### Finding the biaxial strain in the (001) plane that gives SnPb3O4 (I4mm) a chosen in-plane stress

My aim was to find the biaxial strain in the (001) plane for which the in-plane stress of SnPb3O4 (I4mm) comes to 1.304 GPa with an accuracy of 0.300 GPa. I did this with rev-vdW-DF2 in Quantum ESPRESSO. Runs were possible only at -2.4, -1.2, +1.2 and +2.4 %, so I had to choose from these values.

For a starting point I chose +2.4 %. This gave 2.569 GPa.

Because more stretching needs more tensile stress, and my value was too high, I tried +1.2 % next and obtained 1.351 GPa.

That is close enough to the target of 1.304 GPa, and the search ended after two runs.